**MgO (rock salt): volume per atom controlled by strain along [110] under uniaxial stress**

Target: a volume per atom of 9.708 Å³ ± 0.008 Å³ for MgO (rock salt). Setting varied: strain along [110] under uniaxial stress. Method: CHGNet 0.3.0, run in the chgnet package. Runs are possible only at the following settings: -1.5, -0.75, 0, +0.75 and +1.5 %.

The search starts at 0 %, which gives 9.641 Å³.

So far the value is too low, and stretching a crystal usually gives it more volume. Hence the next run uses +0.75 %. Result: 9.678 Å³.

By a straight line through the last two points, the target lies at about +1.36 %. +1.5 % is nearest and gives 9.713 Å³.

This matches the target of 9.708 Å³ within the tolerance, so the search ends after three runs.